**Which of the crystals that contain indium has the wanted elastic constant C12**

We search 13 crystals that contain indium for an elastic constant C12 of 45.67 GPa, with a tolerance of 5.00 GPa. Candidates are calculated one by one using PBEsol in VASP 6.6.1.

The following table gives the formation energy of the candidates, taken from earlier calculations.

```
candidate  structure  formation energy (eV/atom)
LiInO2      P4_12_12                     -1.7224
Lu3InN         Pm-3m                     -1.0826
InTe          I4/mcm                     -0.2534
Ga4InSb5         I-4                     -0.1081
ScInCu2      Heusler                     -0.3482
YAlGaInO6         R3                     -2.5747
InB2AsP2        P3m1                      0.1192
Li2InPTe      P4/mmm                     -0.4828
AlIn2P3         P3m1                     -0.3036
ZnIn2O4       spinel                     -1.5987
ScInN2         P-6m2                     -0.8837
KGaIn2         F-43m                      0.0270
MgIn2GeN4        I-4                     -0.3440
```

Among crystals that contain indium, a higher formation energy has mostly gone with a lower elastic constant C12 in earlier results. The search uses this to choose candidates.

1. We start with ScInN2 and obtain an elastic constant C12 of 155.81 GPa.
2. This is too high, so the next candidate has a higher formation energy: InB2AsP2, with 0.1192 eV/atom. It gives 28.19 GPa.
3. A straight line through the last two results puts the target at a formation energy of about -0.0182 eV/atom. Of those left, KGaIn2 comes nearest (0.0270 eV/atom), and it gives 25.63 GPa.
4. KGaIn2 does not follow the rule of thumb: its result lies further from the target. Other factors besides the formation energy matter, so we continue. We need a higher value and therefore a lower formation energy. The next candidate, AlIn2P3 (-0.3036 eV/atom), yields 48.63 GPa.

This crystal is the one that was looked for, and the search ends.